At which biaxial strain in the (0001) plane does the minimum direct gap of BaCd2P2 (P-3m1) come to 0.678 eV, within 0.005 eV? Calculations with PBE in VASP answer this. The settings that can be run are -0.8, 0, +0.8 and +1.6 %, and nothing in between.

Starting at 0 %, the result is 0.757 eV.
At this point the result is too high, but one run cannot show the direction. A second run at -0.8 % yields 0.777 eV.
Since the last step went the wrong way, we go to +0.8 % instead and obtain 0.728 eV.
Continuing in the same direction, a run at +1.6 % yields 0.677 eV.
Since this is within the tolerance, no further runs are needed. In total the search took four runs.

In the table that follows, the runs described above are given in the same order as they were run.

<table>
<tr><th>strain (%)</th><th>minimum direct gap (eV)</th></tr>
<tr><td>0</td><td>0.757</td></tr>
<tr><td>-0.8</td><td>0.777</td></tr>
<tr><td>0.8</td><td>0.728</td></tr>
<tr><td>1.6</td><td>0.677</td></tr>
</table>